## Worked exercise: setting the minimum direct gap of MoS2 (P6_3/mmc) through the strain along [11-20] under uniaxial stress

We wanted to find the strain along [11-20] under uniaxial stress at which the minimum direct gap of MoS2 (P6_3/mmc) came to 1.59 eV, within 0.01 eV, and answered this with vdW-DF3-opt2 calculations in Quantum ESPRESSO. The available settings were -1, 0, +1 and +2 %, and no calculations were made between or beyond them.

The first run, at 0 %, gave 1.68 eV. Too high, but one run alone did not reveal which way to move. A run at −1 % followed and gave 1.72 eV. A straight line through the last two runs reached the target at about +2.2 %. The nearest available setting was +2 %, which gave 1.59 eV. This was within the tolerance of the target, and the search ended after three runs.

The table below lists every run described above, in the order in which it was carried out.

| strain (%) | minimum direct gap (eV) |
|---|---|
| 0 | 1.68 |
| −1 | 1.72 |
| 2 | 1.59 |